### Product of resistivity and mean free path of Ba (bcc) as a function of pressure

This entry tracks a search over pressure for Ba (bcc). The target is a product of resistivity and mean free path of 15.0 ×10⁻¹⁶ Ω m² within 0.4 ×10⁻¹⁶ Ω m², and each run uses PBEsol in ABINIT. Of all possible settings, only 0, 1.5, 3 and 4.5 GPa can be used in a run.

The search starts at 0 GPa, which gives 22.9 ×10⁻¹⁶ Ω m².

With the starting run at the edge of the range and its value too high, all remaining candidates lie on one side. Result for 1.5 GPa: 18.9 ×10⁻¹⁶ Ω m².

Fitting a straight line to the last pair of runs points to about 3.0 GPa. At 3 GPa, the nearest setting on offer, the result is 16.3 ×10⁻¹⁶ Ω m².

Not far enough yet. Continuing to 4.5 GPa yields 15.2 ×10⁻¹⁶ Ω m².

That is within tolerance, so the search stops here.

Runs so far, in chronological order:

```
pressure (GPa)  resistivity × mean free path (×10⁻¹⁶ Ω m²)
0                                                     22.9
1.5                                                   18.9
3                                                     16.3
4.5                                                   15.2
```